For GaBAsN (P-6m2), the biaxial strain in the (0001) plane giving a density of 4.67 g/cm³ within 0.01 g/cm³ is searched for, using LDA as implemented in VASP 6.6.1. The settings considered here are restricted to -1, -0.5, 0, +0.5 and +1 %.

Starting at 0 %, the calculation gives 4.59 g/cm³.

It is known that stretching a crystal usually lowers its density. With the current value too low, the calculation was therefore repeated at −1 %, which yielded 4.66 g/cm³.

With this value, the target of 4.67 g/cm³ is met within the tolerance, so the search was ended after two runs.